Calculations with PET-OMAD-S in UPET are used to find which of 16 crystals of space group I-4m2 has a bulk modulus of 77.4 GPa. Candidates are taken one by one, and a deviation of up to 5.0 GPa is accepted.

The table below gives the volume per atom of every candidate, taken from earlier calculations.

| candidate | volume per atom (Å³) |
|---|---|
| Ge2Pb3C | 26.8 |
| MgZn2Se3 | 23.6 |
| AlIn2AsN2 | 16.8 |
| Ge5Sn | 24.7 |
| YSc2InN4 | 12.3 |
| Ge2Sn3C | 23.8 |
| Mg4CdS5 | 23.0 |
| ZnHg2Te3 | 32.3 |
| SrCuAuGe2 | 19.5 |
| GaIn4Sb5 | 33.4 |
| Ga2InSbAs2 | 26.4 |
| Al2InAs2N | 19.1 |
| In3P2N | 21.7 |
| YScAl2Ga4N8 | 12.2 |
| La3Si2N3O4 | 11.9 |
| GaIn4SbAs4 | 28.3 |

Among crystals of space group I-4m2, a larger volume per atom mostly goes with a lower bulk modulus, according to earlier results. The search uses this as a guide.

1. For a start, Ge2Pb3C is taken. Its bulk modulus is 48.2 GPa.
2. The result is below the target. A crystal with a smaller volume per atom is next, Mg4CdS5 at 23.0 Å³, and it gives 56.7 GPa.
3. A linear estimate through the last two points gives a volume per atom of about 13.7 Å³. The nearest candidate still untried is YSc2InN4, at 12.3 Å³, and it gives 180.0 GPa.
4. The last two results, on a straight line, point to a volume per atom of about 21.2 Å³. Among those left, In3P2N is closest with 21.7 Å³. Its result is 81.5 GPa.

This is the crystal the search was aiming for.